Finding the share of Ni replaced by Ir that gives Ni2SiGe (Pmm2) a target volume per atom

The question is which share of Ni replaced by Ir brings the volume per atom of Ni2SiGe (Pmm2) to 14.561 Å³ within 0.090 Å³. I calculate this with PBE in CP2K 2026.2. The available settings are 0, 25, 50, 75 and 100 %, and I have no runs between them.

I start at 75 %, which gives 14.162 Å³.

Too low so far. Since a single run does not fix the direction, I run at 100 % as well and get 14.559 Å³. This result is within the tolerance, which ends the search after two runs.